This memo records a search among 10 crystals that contain tellurium for a density of 4.657 g/cm³ within 0.100 g/cm³, calculating one candidate at a time with PBEsol in GPAW.

The table below gives the mean atomic mass of every candidate, which is known beforehand.

```
candidate            mean atomic mass (u)
ZnCu2GeTe4 (I-4)                       97
LiGaTe2 (P3m1)                         83
GaAgTe2 (Aem2)                        108
AgTe3 (Im-3m)                         123
NaIn3P2Te2 (P-4m2)                     86
ZnCd2TeSe2 (P-3m1)                     96
ZnCd3Te4 (P-43m)                      114
Li3TaTe2Se2 (F-43m)                    77
Pb4Te3Se (C2/m)                       161
YAsTeSe (R3m)                          93
```

Within crystals that contain tellurium, earlier results link a higher mean atomic mass to a higher density in most cases. The selection relies on this.

Starting with AgTe3, the calculated density is 7.524 g/cm³. To bring the value down, a crystal with a lower mean atomic mass is taken: Li3TaTe2Se2, at 77 u. Its result is 3.925 g/cm³. Joining the last two results by a straight line gives a mean atomic mass of roughly 86 u for the target. The closest candidate left is NaIn3P2Te2, with 86 u. It gives 4.620 g/cm³. This is the crystal sought, and the search ends.